The goal is a transverse strain of -0.35 % for ZnTe (zinc blende), within 0.04 %. We look for the strain along [111] under uniaxial stress that gives it. The runs use r2SCAN in the unnamed plane-wave code. The catch is that runs exist for -1.6, -0.8, +0.8 and +1.6 % and for nothing in between.

Start with +0.8 %. The value comes out at -0.17 %. Right now we are too high. From physics, a crystal that is stretched in one direction usually shrinks across it. So the next run should use +1.6 %. That run gives -0.34 %. This meets the target -0.35 % within the tolerance. No more runs are needed.